The question was at which biaxial strain in the (0001) plane the in-plane stress of KSbN2O8 (R-3) would reach 1.5 GPa, within 0.4 GPa. Calculations with PBE in GPAW 26.7.0 were used to answer it. Calculations could be performed at -3, -1.5, +1.5 and +3 %, and at these settings alone.

At +3 %, the first calculation yielded 3.3 GPa.

The value obtained so far was too high. Since more stretching needs more tensile stress, the next run used +1.5 %, which gave 1.7 GPa.

With this value inside the tolerance, the search was complete after two runs.